The goal is an effective hole mass of 0.167 mₑ, to within 0.006 mₑ, among 11 crystals that contain gallium. Candidates are calculated one after another with PBE+D3(BJ) in GPAW.

Table: band gap of each candidate, from earlier calculations.

| candidate | structure | band gap (eV) |
|---|---|---|
| GaIn3Te2S2 | P3m1 | 0.4 |
| Ga3Te2Se | C2/m | 0.8 |
| Al5Ga3Te2Se3S3 | P3m1 | 0.6 |
| Ga7InSe7S | P3m1 | 0.8 |
| AlGa2In5Te3Se5 | Pm | 0.3 |
| GaP | wurtzite | 1.4 |
| Ga6TeSe3S2 | P321 | 1.0 |
| Ga5In3Se8 | Cm | 0.5 |
| GaIn3TeSe2S | P31m | 0.4 |
| AlGa2InSe4 | P3m1 | 0.9 |
| Ga7InS8 | P3m1 | 1.3 |

Earlier results for crystals that contain gallium show that those with a larger band gap mostly have a larger effective hole mass. This guides the choice of candidates.

Starting with GaP, the effective hole mass comes out at 0.252 mₑ.

The value exceeds the target, so the next candidate has a smaller band gap. Ga6TeSe3S2, at 1.0 eV, gives 0.268 mₑ.

Against the rule of thumb, the value for Ga6TeSe3S2 is further from the target. The band gap is clearly not the whole story. Since that is too high, Ga5In3Se8, with a smaller band gap of 0.5 eV, is next. Result: 0.167 mₑ.

This is the crystal that was looked for. Total: three runs.